At which strain along [111] under uniaxial stress does the volume per atom of ZnS (zinc blende) reach 18.38 Å³, within 0.02 Å³? Calculations with LDA in Quantum ESPRESSO 7.5 answer this. Only the settings -2, -1, 0, +1 and +2 % are available for runs.

A first run at 0 % yields 18.55 Å³.
The value is too high, and stretching a crystal usually gives it more volume. The next setting is therefore −2 %, with a result of 18.37 Å³.
This is within the tolerance, so the search ends.